Selecting from films that contain yttrium by ionisation energy

The task: find, among 11 films that contain yttrium, a crystal whose ionisation energy equals 5.15 eV to within 0.20 eV. HSE06@PBE calculations in GPAW handle one candidate at a time. We take the crystal structures from an earlier relaxation with PBEsol.

For each candidate, the table gives the band gap known from earlier calculations.

```
candidate         crystal structure                   film  band gap (eV)
LuYO3(11-20)                   P3m1                  7.2 Å          4.335
Y3Al3S2O7(11-20)                  –  8 Å, S at the surface          4.437
Y2AlGaN4(010)                    Cm                  3.5 Å          2.686
Y2AlInN4(11-20)                P3m1                  5.4 Å          1.907
KYF4(11-20)                    R-3m                  7.9 Å          8.500
NaYSO(11-20)                   P3m1                  6.4 Å          3.719
YNbSN2(11-20)                 P-6m2                  5.5 Å          2.111
YAgTe2(100)                 P-42_1m                  6.9 Å          2.077
LaYO3(11-20)                  P-3m1                  5.7 Å          3.816
YTaO4(010)                   P2_1/c                  9.9 Å          5.501
YAlO3(11-20)                   R-3c                  5.3 Å          5.659
```

We let earlier results guide the choice: for films that contain yttrium, the ionisation energy is mostly higher where the band gap is larger.

We start with YTaO4(010), which gives 8.59 eV. Too high, so we turn to a smaller band gap and pick Y2AlInN4(11-20) (1.907 eV). The result is 4.59 eV. A straight line through the last two results places the target at a band gap of about 2.410 eV. Among the remaining candidates, Y2AlGaN4(010) comes nearest, with 2.686 eV, and gives 4.51 eV. Y2AlGaN4(010) goes against the rule of thumb and moves away from the target. The band gap alone does not decide, and we go on. Since the value is too low, we choose LaYO3(11-20), with a larger band gap of 3.816 eV, and obtain 5.02 eV. That matches the target 5.15 eV within the tolerance, and the search stops at this crystal after four runs.